### A crystal with a chosen surface energy among films with (110) faces

The question is which of 11 films with (110) faces has a surface energy of 1.9 J/m², to within 0.1 J/m². We answer it with PET-OMat-S+D3(BJ) calculations in UPET, one candidate at a time. Earlier calculations report the mean nearest-neighbour distance of all candidates, and the table below summarises these values.

```
candidate     crystal structure    film  mean nearest-neighbour distance (Å)
InAgS2(110)               I-42d   8.2 Å                                 2.45
InAgSe2(110)              I-42d   6.4 Å                                 2.57
ZnGeP2(110)               I-42d   5.8 Å                                 2.31
TiSnS4(110)                Imma   7.5 Å                                 2.40
GaN(110)            zinc blende  11.1 Å                                 1.92
ZnS(110)            zinc blende  17.1 Å                                 2.31
ZrO2(110)              I4_1/amd   4.2 Å                                 1.98
ZrHfO4(110)              I4_1/a   7.1 Å                                 2.02
GaSb(110)           zinc blende   4.3 Å                                 2.63
GaP(110)            zinc blende   3.8 Å                                 2.31
CuInS2(110)               I-42d   3.9 Å                                 2.31
```

For films with (110) faces, earlier results link a larger mean nearest-neighbour distance to a lower surface energy in most cases, which directs the search.

The search begins with ZnGeP2(110), which yields 1.0 J/m². The value falls short of the target, and we choose GaN(110), whose mean nearest-neighbour distance is smaller at 1.92 Å. It gives 2.1 J/m². The last two results place the target at a mean nearest-neighbour distance of about 1.99 Å on a straight line. Nearest among the remaining crystals is ZrO2(110) (1.98 Å), which gave 1.9 J/m². This crystal is the one sought, and the search ends.